Goal: find among 11 crystals that contain arsenic one with a minimum direct gap of 1.620 eV within 0.060 eV. Candidates are calculated one after another using LAK in VASP 6.6.1. Structures come from an earlier relaxation with PBEsol.

Already available for all candidates: the mean atomic mass.

| candidate | structure | mean atomic mass (u) |
|---|---|---|
| GaIn2As3 | I-4m2 | 87 |
| AlCuAs2P2 | C2 | 50 |
| Ga5As4P | R3m | 68 |
| AlInSbAs | Pmm2 | 85 |
| K4ZnAs2 | R-3m | 53 |
| Ga2In3Sb4As | Imm2 | 105 |
| AlGa3AsP3 | R3m | 50 |
| In6AsP5 | C222 | 77 |
| GaBAs2 | R3m | 58 |
| Li2TaAsO6 | R-3 | 37 |
| GaAs | R-3m | 72 |

Earlier results for crystals that contain arsenic show a trend. Those with a higher mean atomic mass mostly have a smaller minimum direct gap. This guides the choice of the next candidate.

The first candidate is GaAs. Its minimum direct gap comes out as 1.318 eV. The value is too low, so the search moves to a lower mean atomic mass. Ga5As4P has 68 u, and its result is 1.593 eV. This is the crystal the search was for. The search ends.